The lattice parameter c of Sc2Ge2Te5 (R3m) should come to 52.838 Å, give or take 0.060 Å. We vary the pressure and compute the lattice parameter c with rev-vdW-DF2 in VASP 6.6.1. The search is limited to 0, 0.5, 1 and 1.5 GPa. Runs at other settings are not possible.

At 0 GPa, the first run gives 53.809 Å. The value so far is too high. Since pressure usually shortens the lattice parameters, the next setting is 1 GPa. It gives 52.957 Å. Still short of the target. We go on to 1.5 GPa, which gives 52.649 Å. Between 1 GPa and 1.5 GPa there is no further setting to try. Their results enclose the target of 52.838 Å, yet neither meets the tolerance. The best is 1 GPa, at 52.957 Å. A linear estimate puts the target at about 1.19 GPa.